Among 13 crystals of two elements, we search for a minimum direct gap of 7.54 eV, with a tolerance of 0.30 eV. The minimum direct gap is calculated for one candidate after another, with PBEsol in GPAW. Before these calculations, the structures had been relaxed with a different method, r2SCAN.

The following table lists the mean atomic mass of the candidates, which is already known.

| candidate | mean atomic mass (u) |
|---|---|
| WS3 (P4/ncc) | 70 |
| SiGe (Ama2) | 50 |
| GaN (rock salt) | 42 |
| CdTe (zinc blende) | 120 |
| CaCl2 (rutile) | 37 |
| BeO (wurtzite) | 13 |
| Y2O3 (P-3m1) | 45 |
| BeO (zinc blende) | 13 |
| ZnS (NiAs type) | 49 |
| Sn3P4 (P-43m) | 69 |
| SiC (P-6m2) | 20 |
| GeO2 (P6_222) | 35 |
| Si5Sn (Imm2) | 43 |

Earlier results for crystals of two elements show a trend. Those with a higher mean atomic mass mostly have a smaller minimum direct gap. I used this to choose the next candidate.

We start with Si5Sn. The result is 0.55 eV.

Since the result is too low, we look for a lower mean atomic mass. BeO (wurtzite) has 13 u. Its result is 7.50 eV.

This result is within the tolerance, so the search is over. This is the crystal we wanted.